# Selection by change in volume per atom from gadolinium-doped crystals

Which of 12 gadolinium-doped crystals has a change in volume per atom of 2.660 %, within 0.200 %? Change in volume per atom is calculated for one candidate at a time with PBEsol in VASP.

Table: distance to the site's neighbours per candidate, from earlier calculations.

| candidate | crystal structure | defect | mean distance to neighbours (Å) |
|---|---|---|---|
| InSb | zinc blende | Gd-doped, cell of 32 atoms | 2.983 |
| InCuSe2 | I-42d | Gd-doped, cell of 32 atoms | 2.742 |
| LaCo2Ge2 | I4/mmm | Gd-doped, cell of 25 atoms | 3.181 |
| HfN | rock salt | Gd-doped, cell of 32 atoms | 2.334 |
| HfO2 | P4_2/nmc | Gd-doped, cell of 24 atoms | 2.289 |
| SrTiO3 | cubic perovskite | Gd-doped, cell of 40 atoms | 2.101 |
| Ag | fcc | Gd-doped, cell of 27 atoms | 2.937 |
| Bi2SeO2 | I4/mmm | Gd-doped, cell of 25 atoms | 2.297 |
| BaTiO3 | Amm2 | Gd-doped, cell of 30 atoms | 2.746 |
| Ga2O3 | R-3c | Gd-doped, cell of 40 atoms | 2.252 |
| YOs2 | P6_3/mmc | Gd-doped, cell of 36 atoms | 3.143 |
| ScIr2 | cubic Laves | Gd-doped, cell of 24 atoms | 3.119 |

Among gadolinium-doped crystals, a larger distance to the site's neighbours has mostly gone with a smaller change in volume per atom in earlier results, and the search uses this.

The search starts with Gd-doped ScIr2, which gives 1.061 %.

This is too low, so a crystal with a smaller distance to the site's neighbours is next: Gd-doped BaTiO3, with 2.746 Å. It gives -2.195 %.

With Gd-doped BaTiO3, the search moved away from the target, showing that distance to the site's neighbours is not all that counts. Since the value is below the target, Gd-doped SrTiO3 is chosen for its smaller distance to the site's neighbours (2.101 Å). Result: 4.267 %.

Fitting a straight line to the last two points gives a distance to the site's neighbours of about 2.261 Å. Gd-doped Ga2O3, at 2.252 Å, is the nearest match left. It yields 3.012 %.

A straight line through the last two results puts the target at a distance to the site's neighbours of about 2.294 Å. Of the candidates left, Gd-doped Bi2SeO2 comes nearest, at 2.297 Å, and it gives -0.430 %.

The result falls short of the target. The next choice, Gd-doped HfO2, has a smaller distance to the site's neighbours of 2.289 Å and gives 2.533 %.

This crystal is the one that was looked for.